Which of 14 crystals of two elements has a density of 21.69 g/cm³, within 0.60 g/cm³, is determined with PBEsol in Quantum ESPRESSO 7.5, the density being calculated for one candidate at a time. The mean atomic mass of each candidate is already known and is listed below.

```
candidate	mean atomic mass (u)
Si2Ge (P3m1)	42.93
PtIr (CsCl type)	193.65
CoB (CsCl type)	34.87
In2O3 (Ia-3)	55.53
GaAu (Pnma)	133.35
Ta2N (I4_1/amd)	125.30
Cu3Se2 (P-42_1m)	69.72
BeF2 (rutile)	15.67
CaH2 (rutile)	14.03
Pd3Ir (P2_1/m)	127.87
MgH2 (Pnma)	8.77
Li3Cd (Fm-3m)	33.31
GaSn11 (Cm)	114.63
CdPd (WC type)	109.41
```

Among crystals of two elements, a higher density is mostly seen where the mean atomic mass is higher, according to earlier results. This guides the selection.

The first candidate is Ta2N, for which a density of 16.06 g/cm³ is obtained. This is too low, so a crystal with a higher mean atomic mass is taken next: PtIr, with 193.65 u. It gives 21.70 g/cm³. With this result, the search is concluded. This crystal meets the target.